# Searching among crystals of space group Cm for a given band gap

One of 11 crystals of space group Cm is wanted whose band gap is 1.625 eV within 0.070 eV. The band gap comes from revPBE runs in GPAW 26.7.0, one crystal per run. Geometries come from an earlier relaxation with PBEsol.

The mean atomic mass of each candidate, known beforehand, is listed below.

```
candidate    mean atomic mass (u)
Sc3GaInN5                      39
Cd3Hg3Te5Se                   138
TaNbVTe6                      121
MgZnSi2O6                      24
Ga5BP6                         45
NbWAsP3                        74
Sc2AlGaS6                      38
Al3Ga2AsP4                     42
Cd3TeSe2                      104
AlGa4In3Sb8                   102
AlGa5P6                        47
```

In earlier results for crystals of space group Cm, mean atomic masses and band gaps mostly move in opposite directions: a higher mean atomic mass, a smaller band gap. The selection follows this trend.

AlGa4In3Sb8 comes first and gives 0.000 eV.

The result is below the target. We move to a lower mean atomic mass and take Ga5BP6 (45 u), which gives 1.254 eV.

From the last two results, a linear estimate puts the target near a mean atomic mass of 28 u. The next candidate is therefore MgZnSi2O6, with 24 u. It gives 3.640 eV.

The linear estimate is a mean atomic mass of about 42 u. Of the remaining candidates, Al3Ga2AsP4 comes closest with 42 u, and it gives 1.623 eV.

This crystal matches the target value 1.625 eV, so the search stops after four runs.